The aim is to find the strain along [11-20] under uniaxial stress at which the uniaxial stress of ZnS (P6_3mc) reaches −3.227 GPa, within 0.300 GPa. This is determined from Stillinger-Weber calculations in LAMMPS 22 Jul 2025. Only the following settings can be computed: -3, -1.5, +1.5 and +3 %.

A first run at −1.5 % yields −1.154 GPa. So far the result is too high. It is known that more stretching needs more tensile stress. This points to −3 % as the next setting, and it gives −3.077 GPa. The result lies close enough to the target of −3.227 GPa, so no further run is needed.